This search covers 12 crystals of space group P6_3/mmc, and the aim is a band gap of 3.18 eV within 0.10 eV. Candidates are calculated one by one with rSCAN in VASP. All calculations start from structures previously relaxed with PBE. Already known for all candidates, the mean atomic mass is listed below.

| candidate | mean atomic mass (u) |
|---|---|
| ScBiO3 | 60.39 |
| SiSe2 | 62.01 |
| Ag | 107.87 |
| BaMnO3 | 48.05 |
| SnO2 | 50.24 |
| ScInO3 | 41.55 |
| Al3Ir | 68.29 |
| BaZrS3 | 64.95 |
| BaZrTe3 | 122.27 |
| Al3Ag | 47.20 |
| SiO2 | 20.03 |
| ScGaO3 | 32.54 |

For crystals of space group P6_3/mmc, earlier results point to a link: a higher mean atomic mass usually comes with a smaller band gap. The search uses this as a guide.

Starting with SiO2, the calculation gives 5.97 eV. With the result too high, BaZrS3 is chosen for its higher mean atomic mass of 64.95 u. It yields 0.23 eV. Linear estimation from the last two results suggests a mean atomic mass of about 41.86 u. With 41.55 u, ScInO3 is the nearest candidate left. It yields 2.40 eV. Drawing a straight line through the two latest results gives a mean atomic mass of about 33.14 u. Among the remaining crystals, ScGaO3 (32.54 u) is nearest, with a result of 3.23 eV. With this result, the crystal sought has been found.